This report tracks a search for the biaxial strain in the (001) plane that brings the volume per atom of Al3GaSb2P2 (P-4m2) to 25.50 Å³ within 0.03 Å³, using SevenNet-l3i5 in SevenNet 0.13.0. Only the settings 0, +1, +2 and +3 % are available for runs.

Run 1 at 0 % gives 24.86 Å³. The value so far is too low. Since stretching a crystal usually gives it more volume, the next run used +1 %, which gave 25.09 Å³. A linear estimate from the last two runs puts the target near +2.8 %. We run at +3 %, the closest available setting, and get 25.51 Å³. The result meets the target of 25.50 Å³ within tolerance, and the search is complete.